# Volume per atom among crystals of space group Pm

Which of 10 crystals of space group Pm has a volume per atom of 12.7 Å³, within 0.6 Å³? Candidates are calculated one by one with PET-OMat-S in UPET.

Known mean atomic mass for each candidate:

\begin{tabular}{lr}
\hline
candidate & mean atomic mass (u) \\
\hline
ZrNb2PdSi4 & 62.0 \\
Sn4Pb2Se3S3 & 101.9 \\
GaSbAsN & 70.1 \\
In3BSb4 & 105.3 \\
Pt3IrGe4 & 133.5 \\
Hf2TiWO8 & 59.7 \\
Pd3Pt2IrSi3 & 109.5 \\
AlGa2BAs4 & 59.6 \\
Hf2Si3GeN8 & 44.7 \\
NaLi3ScNbN4 & 23.8 \\
\hline
\end{tabular}

For crystals of space group Pm, a higher mean atomic mass has mostly gone with a larger volume per atom in earlier results. That trend steers the selection. AlGa2BAs4 is run first and gives 21.0 Å³. This is too high, so a crystal with a lower mean atomic mass comes next: NaLi3ScNbN4, whose mean atomic mass is 23.8 u. It gives 11.5 Å³. The result is below target, so Hf2Si3GeN8, with a higher mean atomic mass of 44.7 u, is next. It gives 12.9 Å³. Match found after three runs: this is the crystal that was sought.